Among 14 crystals that contain tantalum, a crystal with a maximum zone-centre phonon frequency without LO shift of 446 cm⁻¹, within 20 cm⁻¹, is sought. Candidates are calculated one after the other with PET-OMAD-S in UPET 0.3.1. For each candidate, the mean nearest-neighbour distance has been determined in earlier calculations. These values are collected in the table below.

| candidate | structure | mean nearest-neighbour distance (Å) |
|---|---|---|
| TaNbBi2 | Cm | 2.8432 |
| TaNbC2 | P-4m2 | 2.0760 |
| TaVSi2As2 | P4mm | 2.5479 |
| TiTaW2 | Pmmm | 2.7524 |
| Ta2Ag | Fmmm | 2.7920 |
| Ta5NbN6 | P-6 | 2.0788 |
| TaVGe | P4/nmm | 2.5640 |
| TaNb2VC4 | I-4m2 | 2.1669 |
| Li2TaNbO6 | R-3 | 1.9820 |
| ZrTa3Si4 | Pm | 2.5314 |
| ZrHf2TaN4 | R-3m | 2.2208 |
| Ti2TaNbRu4 | P4/mmm | 2.6787 |
| TiTaAg2 | P-6m2 | 2.8014 |
| TaW7 | Pm-3 | 2.5992 |

The selection is guided by a trend seen in earlier results for crystals that contain tantalum: where the mean nearest-neighbour distance is larger, the maximum zone-centre phonon frequency without LO shift is mostly lower.

A first calculation was made for TiTaAg2, giving 210 cm⁻¹. Since the result was too low, ZrTa3Si4 was chosen next for its smaller mean nearest-neighbour distance of 2.5314 Å. A value of 430 cm⁻¹ was obtained. This crystal is therefore taken to be the one sought, and the search is concluded after two runs.